Calculations with PBEsol in the unnamed plane-wave code are used to find at which pressure the volume per atom of Os (hcp) comes to 13.96 Å³, within 0.01 Å³. Runs could be performed at -2, -1, 0, 3, 7, 15, 30, 50 and 75 GPa and at no other settings.

The search begins at 0 GPa, which gives 13.89 Å³. The value so far was too low. Since pressure lowers the volume per atom, the next run moved to -2 GPa, which gave 13.96 Å³. That result is within the tolerance, and no further runs were needed.